Which of 10 sheets that contain sulfur has a minimum direct gap of 1.508 eV, within 0.030 eV? We calculate the minimum direct gap one candidate at a time with r2SCAN+D3(BJ)-ATM in the unnamed code.

Earlier calculations give the mean nearest-neighbour distance of each candidate, listed below.

| candidate | form | mean nearest-neighbour distance (Å) |
|---|---|---|
| Sn4Se7S | single layer | 2.6741 |
| WTeS | single layer | 2.5227 |
| V2Pd3S8 | single layer | 2.1730 |
| Sn2SeS3 | 3 layers | 2.5928 |
| WS2 | 4 layers | 2.4058 |
| WSeS | 2 layers | 2.4470 |
| GaInTeS | turned 180°, S over Ga | 2.5876 |
| Li3AlGa2S6 | single layer | 2.3190 |
| ZrHfS4 | 2 layers | 2.5460 |
| ZrS3 | single layer | 2.3367 |

In earlier results for sheets that contain sulfur, candidates with a larger mean nearest-neighbour distance were mostly those with a smaller minimum direct gap. This informs which one we try next.

Our first calculation, for WSeS, yields 1.781 eV. The value is above the target. The next candidate should have a larger mean nearest-neighbour distance. WTeS has 2.5227 Å, and it gives 1.676 eV. By a linear estimate the target lies at a mean nearest-neighbour distance of about 2.6438 Å. Sn4Se7S (2.6741 Å) is the nearest candidate left and gives 1.220 eV. The last two results point, on a straight line, to a mean nearest-neighbour distance of about 2.5785 Å. The nearest remaining crystal is GaInTeS, with 2.5876 Å, giving 1.468 eV. The result is below the target. Next is ZrHfS4, with a smaller mean nearest-neighbour distance of 2.5460 Å, giving 1.492 eV. With this result the crystal meets the target of 1.508 eV, and we stop after five runs.